The aim here is to find the biaxial strain in the (010) plane at which Nb2O5 (Pmm2) has a density of 5.13 g/cm³, to within 0.01 g/cm³, using PBEsol in VASP. Runs are only possible at the following settings: -1.6, -0.8, 0, +0.8 and +1.6 %.

We start at +0.8 %, which gives 5.07 g/cm³. So far the value is too low. Since stretching a crystal usually lowers its density, the next run moves to the side that this points to, with 0 %, and gives 5.13 g/cm³. This meets the tolerance, and the search ends here, having taken two runs in total.